## Selection among crystals of space group R-3m that contain sulfur by isotopically pure lattice thermal conductivity at 300 K

Among 9 crystals of space group R-3m that contain sulfur, we seek one with an isotopically pure lattice thermal conductivity at 300 K of 1.3 W/(m K) within 0.1 W/(m K). The isotopically pure lattice thermal conductivity at 300 K is calculated for one candidate at a time with PBEsol in VASP. For each candidate, the transverse speed of sound has been determined in earlier calculations. These values are collected below.

| candidate | transverse speed of sound (km/s) |
|---|---|
| RbYS2 | 2.8 |
| LiInS2 | 2.9 |
| NaInS2 | 2.8 |
| RbLaS2 | 2.4 |
| CsInS2 | 2.1 |
| InTlS2 | 1.9 |
| KLaS2 | 2.6 |
| RbScS2 | 3.1 |
| KYS2 | 3.1 |

Among crystals of space group R-3m that contain sulfur, previous calculations indicate that a higher transverse speed of sound generally accompanies a higher isotopically pure lattice thermal conductivity at 300 K, and the selection is made accordingly. For the first candidate, LiInS2, the calculation yields 2.0 W/(m K). The result being too high, the search proceeds to KLaS2, whose transverse speed of sound of 2.6 km/s is lower. It returns 3.6 W/(m K). The result for KLaS2 moved away from the target, contrary to the rule of thumb, indicating that the transverse speed of sound is not the only factor. The search continues. With the result too high, CsInS2 is selected for its lower transverse speed of sound (2.1 km/s). Its calculated value is 1.8 W/(m K). A linear estimate places the target at a transverse speed of sound of about 2.0 km/s. Among the candidates still available, InTlS2 (1.9 km/s) lies nearest and returns 1.3 W/(m K). This identifies the crystal sought, and no further candidates need to be examined.